Which of the crystals that contain gallium has the wanted formation energy

Among 15 crystals that contain gallium, which one has a formation energy of -0.67 eV/atom (within 0.07 eV/atom)? We compute candidates singly with WC in SIESTA. For each candidate, the mean atomic mass is already known:

```
candidate       structure  mean atomic mass (u)
Ga3As2P            Pmn2_1                    65
Ga5InBi3As3          P3m1                   110
Al2GaInSe6             R3                    71
GaIn2BiO6              R3                    60
Sc2GaN3              Immm                    34
GaInSb2               R3m                   107
GaInAsP                Cm                    73
Ga2SbP               P3m1                    73
Al3Ga2InAs5P           Cm                    62
Al2GaSb2N            P3m1                    64
GaSb          zinc blende                    96
Al3GaAg4O8           R-3m                    44
ScGaBi2O6              R3                    63
GaAuPdSb             P3m1                   124
AlGa3Ag4O8           R-3m                    50
```

Earlier results on crystals that contain gallium guide the search. In that group, crystals whose mean atomic mass is higher mostly have a higher formation energy. A first calculation for GaAuPdSb yields -0.24 eV/atom. Too high, so we turn to a lower mean atomic mass and pick Ga5InBi3As3 (110 u). The result is -0.05 eV/atom. The rule of thumb fails for Ga5InBi3As3: its result moves away from the target. The mean atomic mass is not all that counts, and the search continues. Since the value is too high, we choose GaSb, with a lower mean atomic mass of 96 u, and obtain -0.12 eV/atom. The result exceeds the target. Next comes GaInAsP, whose mean atomic mass is lower at 73 u, and it yields -0.25 eV/atom. That is too high, so we take a crystal with a lower mean atomic mass: GaIn2BiO6, with 60 u. It gives -1.55 eV/atom. A straight line through the last two results places the target at a mean atomic mass of about 69 u. Among the remaining candidates, Al2GaInSe6 comes nearest, with 71 u, and gives -0.67 eV/atom. The result satisfies the target -0.67 eV/atom, so the search ends here. It takes six runs.